Among 16 crystals of space group Pm-3m that contain oxygen, we look for one with a lattice parameter a of 5.0628 Å ± 0.0400 Å. Candidates are calculated one by one with r2SCAN in VASP 6.6.1. Known beforehand is the mean atomic mass of every candidate:

| candidate | mean atomic mass (u) |
|---|---|
| NbO | 54.5 |
| ZnCd3O4 | 58.3 |
| Ba3ZnO | 98.7 |
| Mg3ZnO4 | 25.3 |
| Ca3GeO | 41.8 |
| Ce3HfO8 | 60.6 |
| Na3ClO | 24.1 |
| Mg3CuO4 | 25.1 |
| Sr3SiO | 61.4 |
| ZrHf3O8 | 62.9 |
| MgFe3O4 | 32.0 |
| Mg4SeO3 | 28.0 |
| Sc3InO | 53.1 |
| Ca3SnO | 51.0 |
| Li8TeO3 | 19.3 |
| CdHg3O4 | 97.3 |

Guide: among crystals of space group Pm-3m that contain oxygen, earlier results link a higher mean atomic mass with a larger lattice parameter a in most cases. Starting with Ba3ZnO, the calculation gives 5.4556 Å. Since the value is too high, the next candidate has a lower mean atomic mass: ZrHf3O8, with 62.9 u. Result: 5.0480 Å. This matches the target of 5.0628 Å, so this crystal is the one sought. The search ends after two runs.